Finding the biaxial strain in the (100) plane that gives Ti2PdPtSi2 (Pmn2_1) a chosen volume per atom

The question is which biaxial strain in the (100) plane brings the volume per atom of Ti2PdPtSi2 (Pmn2_1) to 15.18 Å³, within 0.02 Å³. Runs with r2SCAN in VASP are used to find it. The search is restricted to 0, +1, +2 and +3 %, since runs are possible at these settings alone.

Starting at 0 %, the calculation returns 14.74 Å³. The last result was too low. The correction follows from the fact that stretching a crystal usually gives it more volume. The next run was made at +1 %. This gave 14.89 Å³.

Drawing a straight line through the last two points places the target near +2.9 %. At +3 %, the nearest setting, the result is 15.19 Å³. This value is within the tolerance. The search ends after three runs.